# A target ionisation energy among films that contain barium

The task: find one of 9 films that contain barium whose ionisation energy is 3.0 eV, within 0.1 eV. We calculate candidates one by one with PBE in GPAW 26.7.0. Earlier work gives us the band gap for all candidates. The table collects them.

| candidate | crystal structure | film | band gap (eV) |
|---|---|---|---|
| Ba2HfO4(001) | I4/mmm | 6.8 Å | 2.526 |
| Ba3SrBi2(100) | Immm | 5.3 Å | 0.190 |
| BaZnPF(100) | P4/nmm | 6.3 Å | 0.822 |
| BaHCl(100) | P4/nmm | 6.6 Å | 3.227 |
| BaCd2As2(10-11) | P-3m1 | 3.5 Å | 0.878 |
| Ba2LaNbO6(010) | C2/m | 6.1 Å | 2.235 |
| Ba3Cd2As4(010) | C2/m | 4.7 Å | 0.359 |
| BaLiBi(10-10) | P-62m | 21.8 Å | 0.467 |
| Ba2Sr3O5(001) | – | 13 Å, Ba at the surface | 1.259 |

Earlier data on films that contain barium show a trend. Those with a larger band gap mostly also have a higher ionisation energy. We let this trend guide the search. The search begins with BaZnPF(100), at an ionisation energy of 3.7 eV. Above the target. Next comes Ba3SrBi2(100), with a smaller band gap of 0.190 eV. It gives 2.1 eV. A straight line through the last two results puts the target at a band gap of about 0.545 eV. BaLiBi(10-10) comes nearest among those left, with 0.467 eV. It gives 2.6 eV. Compare the remaining candidates with the range from 0.467 eV to 0.822 eV. The results so far and the search rule put the wanted band gap inside this range. No untried candidate lies inside it. The search therefore ends without a result. Of the crystals computed, BaLiBi(10-10) gives the closest value, 2.6 eV.